Target: a longitudinal speed of sound of 3.72 km/s, with a tolerance of 0.06 km/s, from a pool of 10 crystals that contain silver. We calculate candidates one by one with MACE-MPA-0 in MACE 0.3.16.

Here is the mean nearest-neighbour distance of each candidate, as found in earlier calculations.

<table>
<tr><th>candidate</th><th>structure</th><th>mean nearest-neighbour distance (Å)</th></tr>
<tr><td>NiAg2Hg</td><td>C2/m</td><td>2.717</td></tr>
<tr><td>Na5Ag3O4</td><td>I4/mmm</td><td>2.217</td></tr>
<tr><td>Cu2Ag3</td><td>P4/nmm</td><td>2.717</td></tr>
<tr><td>TlAgTe</td><td>P-6m2</td><td>3.062</td></tr>
<tr><td>Cu2AgPt</td><td>P2</td><td>2.686</td></tr>
<tr><td>AlNiCu2Ag</td><td>Pm</td><td>2.582</td></tr>
<tr><td>GaInAg2TeSe3</td><td>P1</td><td>2.569</td></tr>
<tr><td>Ag3SbO4</td><td>P-43n</td><td>2.103</td></tr>
<tr><td>AlAg3</td><td>Cu3Au type</td><td>2.897</td></tr>
<tr><td>AlGa3Ag4O8</td><td>P-3m1</td><td>2.037</td></tr>
</table>

Among crystals that contain silver, a larger mean nearest-neighbour distance has mostly gone with a lower longitudinal speed of sound in earlier results. That guides which candidate we try.

We start with AlNiCu2Ag: 4.70 km/s.

Too high. We move to a larger mean nearest-neighbour distance and take AlAg3, with 2.897 Å, which gives 3.71 km/s.

That is close enough to 3.72 km/s. This crystal is the answer, and the search took two runs.